## Adjusting the shear strain between [1-100] and [11-20] to set the mean nearest-neighbour distance of BN (wurtzite)

We sought the shear strain between [1-100] and [11-20] at which the mean nearest-neighbour distance of BN (wurtzite) reaches 1.5536 Å, within 0.0007 Å, using PET-OMAD-S calculations in UPET 0.3.1. Runs can be carried out only at 0, +1.12, +2.25 and +3.38 %, with no intermediate settings.

The first run, at 0 %, gives 1.5587 Å. With the first run placed at one end of the range of settings and its result too high, all remaining candidates lie on a single side. Among them, +2.25 % comes next, and it gives 1.5494 Å. According to a linear estimate from the last two runs, the target is reached at about +1.2 %. At +1.12 %, the closest available setting, we find 1.5540 Å. Since this is within the tolerance, the search is complete after three runs.

A full record of these runs, arranged in the order in which they were performed, is given in the table that follows.

<table>
<tr><th>strain (%)</th><th>mean nearest-neighbour distance (Å)</th></tr>
<tr><td>0</td><td>1.5587</td></tr>
<tr><td>2.25</td><td>1.5494</td></tr>
<tr><td>1.12</td><td>1.5540</td></tr>
</table>